Picking out one of the nitrogen-doped crystals with a given maximum gap near the Fermi level

We have 9 nitrogen-doped crystals and want the one whose maximum gap near the Fermi level is 1.140 eV, within 0.070 eV. Each candidate gets its own PBEsol calculation in the unnamed code, one after another.

The earlier calculations give us the change in volume per atom of every candidate, as the table shows:

```
candidate  crystal structure                                                              defect  change in volume (%)
YPO4                I4_1/amd                                           N-doped, cell of 36 atoms                  0.63
ZrTiO4                Pmc2_1                                           N-doped, cell of 24 atoms                  0.77
Sr2MgB2S6               C2/m                                           N-doped, cell of 33 atoms                 −0.90
TiO2                    Pbcn                                           N-doped, cell of 24 atoms                  0.96
Al4SnO8                 C2/m                                           N-doped, cell of 39 atoms                  0.58
Ba2TiSnO6               Amm2                                           N-doped, cell of 30 atoms                  0.40
SrTiO3                P4/mmm  N-doped, +1.5% biaxial strain in the (001) plane, cell of 30 atoms                  0.58
Sc2O3                   C2/m                                           N-doped, cell of 30 atoms                  0.59
ZrSe2                 P2_1/c                                           N-doped, cell of 24 atoms                 −3.19
```

So, going by earlier results for nitrogen-doped crystals, a larger change in volume per atom mostly means a larger maximum gap near the Fermi level, and that is how the candidate is chosen.

1. The first candidate is N-doped Al4SnO8, with a maximum gap near the Fermi level of 2.745 eV.
2. The result is too high, so a crystal with a smaller change in volume per atom comes next: N-doped Sr2MgB2S6, with a change in volume per atom of −0.90 %. It gives 1.046 eV.
3. Since that is too low, N-doped Ba2TiSnO6, with a larger change in volume per atom of 0.40 %, is next. Result: 1.075 eV.

With that result, close to 1.140 eV, this crystal is the one the search was looking for.